This section describes a search among 11 films that contain nitrogen for an electron affinity of 3.863 eV, allowing 0.080 eV. Candidates are calculated one at a time with LDA in GPAW. These calculations start from structures relaxed with r2SCAN, not with the method used for the properties themselves. The following table gives the band gap for each candidate. All values come from earlier calculations.

| candidate | crystal structure | film | band gap (eV) |
|---|---|---|---|
| GaAlN2(11-20) | P3m1 | 7.9 Å | 2.1 |
| AlB3P2N2(010) | Cm | 7.6 Å | 0.8 |
| AlN(001) | rock salt | 10.1 Å | 3.5 |
| AlGa2B3N6(010) | Cm | 4.3 Å | 0.6 |
| Al2GaB3N6(10-10) | P31m | 12.8 Å | 2.6 |
| Si3N4(0001) | P6_3/m | 7.3 Å | 1.9 |
| AlBN2(11-20) | P3m1 | 10.0 Å | 2.7 |
| Al2GaN3(11-20) | P-3m1 | 8.7 Å | 0.6 |
| Al2PN(11-20) | R3m | 8.7 Å | 0.7 |
| Ga2AsN(11-20) | R3m | 7.2 Å | 0.5 |
| Ga3AlN4(010) | Cm | 6.3 Å | 2.1 |

The search is guided by a trend seen in earlier results for films that contain nitrogen, namely that those with a larger band gap mostly have a smaller electron affinity.

The first candidate is Al2PN(11-20). Its electron affinity is 4.437 eV. This is too high, so the next candidate should have a larger band gap. We take AlB3P2N2(010), with a band gap of 0.8 eV, and obtain 4.333 eV. We are above the target, so a crystal with a larger band gap comes next. For Si3N4(0001), with 1.9 eV, the value is 4.103 eV. The linear estimate from the last two results is a band gap of about 3.0 eV. Among the remaining crystals, AlBN2(11-20), with 2.7 eV, is nearest, and its value is 2.660 eV. Since the value is too low, we choose GaAlN2(11-20), which has a smaller band gap of 2.1 eV. The calculation yields 3.821 eV. This crystal therefore meets the target of 3.863 eV within the tolerance, and the search ends after five runs.